### Finding the biaxial strain in the (100) plane that gives In2Si2O7 (C2/m) a target band gap

For In2Si2O7 (C2/m), we search for the biaxial strain in the (100) plane that gives a band gap of 3.15 eV within 0.01 eV, using r2SCAN in VASP. All structures use geometries that PBE relaxed beforehand. For this question, the data set offers runs at 0, +0.75, +1.5 and +2.25 % and nowhere else.

A first run at 0 % returns 3.31 eV. A value that is too high at the outermost setting leaves only one direction open. The search therefore tries +0.75 % next and obtains 3.24 eV. A straight line through the last two runs reaches the target at about +1.71 %. The nearest available setting is +1.5 %, which gives 3.15 eV. This lies within the tolerance, so the search stops.